### Finding the strain along [1-100] under uniaxial stress at which V2Mo2Se3S5 (P3m1) reaches a target volume per atom

I ask at which strain along [1-100] under uniaxial stress the volume per atom of V2Mo2Se3S5 (P3m1) reaches 17.934 Å³, within 0.020 Å³, and answer this with PBE+D3(BJ) calculations in VASP 6.6.1. For this question I was limited to -1.6, -0.8, 0, +0.8 and +1.6 %.

I begin at +1.6 %, where I find 18.025 Å³. At this point my result was too high. It is known that stretching a crystal usually gives it more volume, so the next setting I chose was +0.8 %, and it yielded 17.935 Å³. This is close enough to 17.934 Å³ to meet the tolerance, and I stopped there.